**Finding the pressure that gives SrCaSn2O6 (P4/mmm) a chosen volume per atom**

Which pressure gives SrCaSn2O6 (P4/mmm) a volume per atom of 12.734 Å³, within 0.020 Å³? Runs with PBEsol in the unnamed code settle it. Calculations can be done at 0, 1.5, 3 and 6 GPa and at no other setting.

The first run, at 1.5 GPa, gives 13.056 Å³. 3 GPa comes next, because pressure lowers the volume per atom and the value so far is too high. It gives 12.942 Å³. A straight line through the two latest runs points to about 5.7 GPa. The run at 6 GPa, closest to it, gives 12.729 Å³. The result lies within the tolerance, so no further run is needed.